The question is at which biaxial strain in the (001) plane the volume per atom of WMo3O12 (Pm) comes to 12.79 Å³, within 0.01 Å³. It was answered by calculations with rev-vdW-DF2 using VASP. Only the values -0.75, 0, +0.75 and +1.5 % can be sampled in the calculations.

The search was begun at 0 %, where 12.75 Å³ was obtained.
The result up to this point was too low. This, together with the fact that stretching a crystal usually gives it more volume, led to +1.5 % being calculated next, and 12.84 Å³ was obtained.
According to a straight line through the two latest results, the target lies at about +0.67 %. At +0.75 %, the nearest possible setting, 12.79 Å³ was obtained.
The target of 12.79 Å³ was thus met within the tolerance, and no further runs were made.